**Finding the pressure that gives GaSb (zinc blende) a chosen change in volume per atom**

The question is at which pressure the change in volume per atom of GaSb (zinc blende) reaches -6.0 %, within 0.2 %. Calculations with LDA in CP2K 2026.2 answer it. The permitted settings are 1, 2, 3 and 4 GPa. Runs at other settings are not possible.

A first calculation at 3 GPa yields -4.6 %. The target is lower. With one run only, the way to go is unclear. The next run is at 2 GPa. It gives -3.2 %.

The last two runs define a straight line. It meets the target at about 4.0 GPa. At 4 GPa, the nearest setting, the value is -5.9 %. This is close enough to the target. No further runs are needed.